# Picking a crystal with a set density from crystals that contain germanium

The question is which of 13 crystals that contain germanium has a density of 4.01 g/cm³, within 0.30 g/cm³. The density is calculated with PBE in VASP 6.6.1, one candidate at a time. The table lists the known mean atomic mass for each candidate.

```
candidate    structure  mean atomic mass (u)
HfTaSiGe          Pmmm                   115
NdMn6SiGe5       P-6m2                    67
GeBi2Te2Se2       Imm2                   129
Si4Ge3Sn3         Imm2                    69
ZrGeO4          I4_1/a                    38
Ge5Sn            P-62m                    80
HgGeO3             R32                    64
Mg2TiGeS6           R3                    36
Ge4SnTe4S          R3m                    95
PdPtGe2         Pmn2_1                   112
Ca2GeO4           Pbam                    31
TaWGe2            R-3m                   128
SiGe            P6_3mc                    50
```

Earlier results for crystals that contain germanium show that those with a higher mean atomic mass mostly have a higher density, which helps guide the choice.

The first candidate is NdMn6SiGe5, and its density comes out as 7.61 g/cm³.

Since the result is above the target, I picked Ca2GeO4, with a lower mean atomic mass of 31 u, and got 4.20 g/cm³.

With that, the search is over, since this crystal meets the target within tolerance.